Which of the crystals that contain phosphorus has the wanted minimum direct gap

Target: a minimum direct gap of 1.96 eV, within 0.10 eV. Candidates: 13 crystals that contain phosphorus. Each is calculated in turn with SCAN in VASP 6.6.1.

The table lists the known mean atomic mass for each candidate.

```
candidate     structure  mean atomic mass (u)
AlP         zinc blende                    29
BaHfP2O8          P-3m1                    42
Al3SbAsP           P3m1                    51
GaP         zinc blende                    50
Al2InP3           I-4m2                    44
In5As2P3          I-4m2                    82
AlP            wurtzite                    29
MgCd2AsP           P3m1                    71
B5As2P3             R3m                    30
Ga2In2As3P         P3m1                    78
AlTlAsP             R3m                    84
Ca2PI              P3m1                    60
GaInP2             P3m1                    62
```

Earlier results for crystals that contain phosphorus suggest that a higher mean atomic mass usually comes with a smaller minimum direct gap. The search uses this.

MgCd2AsP comes first. Its minimum direct gap is 0.60 eV.

Since the value is too low, Al3SbAsP is tried next for its lower mean atomic mass of 51 u. It gives 1.05 eV.

The last result is too low. A lower mean atomic mass points to BaHfP2O8 (42 u), which gives 5.23 eV.

A straight line through the last two results puts the target at a mean atomic mass of about 49 u. GaP comes nearest among those left, at 50 u, and gives 2.18 eV.

The search stops here. Judging by the results and the rule that guided the search, a crystal with 1.96 eV should have a mean atomic mass from 50 u to 51 u. No candidate still untried has a mean atomic mass in that window. The closest was GaP, with 2.18 eV.